Task: find the share of Y replaced by La that gives YBr (P-3m1) a lattice parameter c of 10.0095 Å, within 0.0050 Å. The answer comes from r2SCAN+D3(BJ) calculations done in the unnamed code. The search is limited to the settings 0, 5.56, 12.5 and 25 %, since runs are possible there and nowhere else.

At 0 %, the first value is 9.9859 Å. The result of the first run, taken at an end of the available settings, is too low. This leaves the settings on one side only. With 12.5 %, the calculation gives 10.0303 Å. Drawing a straight line through the last two results puts the target near 6.6 %. The next run is at 5.56 %, the nearest setting available, and gives 10.0079 Å. This is within the tolerance, and the search ends after three runs.